Choosing the biaxial strain in the (010) plane for a desired band gap in Al3GaO6 (Cm)

The band gap of Al3GaO6 (Cm) depends on the biaxial strain in the (010) plane, and the task is to find the setting at which it equals 4.278 eV within 0.030 eV. All calculations use PBE+D3(BJ) in CP2K 2026.2. Structural relaxation had been carried out with PBEsol before the properties were calculated. It should be kept in mind that the runs are restricted to the settings -4.5, -3, -1.5 and 0 %.

The search begins at 0 %, where the result is 3.892 eV.

The search began at one of the two extreme settings, and the value obtained there was too low. This leaves only the settings on a single side as options, and -3 % was run next. It gave 4.264 eV. This is within the tolerance, and the search ends here after two runs.